There are 15 crystals of space group Fm-3m to choose from. The aim is a density of states near the Fermi level of 0.333 states/eV per atom, within 0.050 states/eV per atom. Candidates are calculated one after the other with PBEsol in VASP.

Earlier calculations give the mean nearest-neighbour distance for every candidate. The following table lists them.

```json
[
  {"candidate": "Hf3Sn", "mean nearest-neighbour distance (Å)": 2.997},
  {"candidate": "KLaTa2O6", "mean nearest-neighbour distance (Å)": 2.171},
  {"candidate": "Ba2ZnWS6", "mean nearest-neighbour distance (Å)": 2.574},
  {"candidate": "Ba2NiWS6", "mean nearest-neighbour distance (Å)": 2.524},
  {"candidate": "Sr2CoWO6", "mean nearest-neighbour distance (Å)": 2.103},
  {"candidate": "NaScTa2O6", "mean nearest-neighbour distance (Å)": 2.140},
  {"candidate": "BaSrNb2O6", "mean nearest-neighbour distance (Å)": 2.190},
  {"candidate": "LiPd7", "mean nearest-neighbour distance (Å)": 2.719},
  {"candidate": "Sr2FeWO6", "mean nearest-neighbour distance (Å)": 2.111},
  {"candidate": "NiCu7", "mean nearest-neighbour distance (Å)": 2.511},
  {"candidate": "SrMn2PbO6", "mean nearest-neighbour distance (Å)": 2.061},
  {"candidate": "TaFeSn2O6", "mean nearest-neighbour distance (Å)": 2.145},
  {"candidate": "La2AlFeS6", "mean nearest-neighbour distance (Å)": 2.444},
  {"candidate": "InMo3", "mean nearest-neighbour distance (Å)": 2.771},
  {"candidate": "MnFeNi6", "mean nearest-neighbour distance (Å)": 2.475}
]
```

Earlier results for crystals of space group Fm-3m show a pattern. Those with a larger mean nearest-neighbour distance mostly have a higher density of states near the Fermi level. This guides the choice of candidates.

1. A first calculation, for MnFeNi6, gives a density of states near the Fermi level of 0.788 states/eV per atom.
2. This is too high. The next candidate should have a smaller mean nearest-neighbour distance. We take KLaTa2O6, with a mean nearest-neighbour distance of 2.171 Å. It gives 0.286 states/eV per atom.

This is the crystal we were looking for.